### NiPdSiGe (Pmm2): setting the mean nearest-neighbour distance by changing the pressure

The target is a mean nearest-neighbour distance of 2.386 Å for NiPdSiGe (Pmm2), with a tolerance of 0.001 Å. The pressure is varied, and each setting is calculated with PET-OMat-S in UPET 0.3.1. Only the values 0, 1.5, 3 and 4.5 GPa can be sampled in the calculations.

The search begins at 0 GPa, which gives 2.396 Å.

The last value was too high. It is known that pressure usually brings the atoms closer together. This points to 3 GPa as the next setting. The run gave 2.386 Å. This value is close enough to the target. The search is complete after two runs.